### Search over biaxial strain in the (110) plane for a given volume per atom of V (bcc)

This search determines the biaxial strain in the (110) plane that gives V (bcc) a volume per atom of 13.34 Å³ within 0.01 Å³. Each run is an r2SCAN calculation in the unnamed plane-wave code. The available settings are limited to -0.75, 0, +0.75 and +1.5 %.

At 0 %, the first calculation gives 13.25 Å³.

So far the result is too low. It is known that stretching a crystal usually gives it more volume. This points to +0.75 % as the next setting, and it gives 13.30 Å³.

From a straight line through the two latest points, the target lies at about +1.35 %. At +1.5 %, the nearest setting, the result is 13.34 Å³.

With this result the target of 13.34 Å³ is met within the tolerance, after three runs in total.